This section searches 9 crystals of three elements for an effective electron mass of 0.62 mₑ ± 0.07 mₑ. Calculations use SCAN in VASP, one candidate at a time. Before the property calculations, each structure was relaxed with r2SCAN. The minimum direct gap of each candidate is known from earlier calculations:

| candidate | structure | minimum direct gap (eV) |
|---|---|---|
| Ca2SnO4 | Pbam | 3.39 |
| Zn2TeSe | Pm | 1.34 |
| Si3GeO8 | P312 | 5.32 |
| TiGeO4 | R-3m | 4.49 |
| Ba2Bi2O5 | P2_1/c | 2.26 |
| GeSn3O8 | P312 | 2.76 |
| MgSO4 | Cmcm | 6.64 |
| Cu2PbO2 | C2/c | 0.91 |
| LaSc3O6 | Imm2 | 4.14 |

The choice of the next candidate follows a trend seen in earlier results for crystals of three elements: a larger minimum direct gap mostly comes with a larger effective electron mass. Zn2TeSe is calculated first. Result: 0.11 mₑ. The value is too low. Ba2Bi2O5, whose minimum direct gap is larger at 2.26 eV, is calculated next and gives 0.59 mₑ. The result matches 0.62 mₑ, so this crystal is the one sought. The search ends after two runs.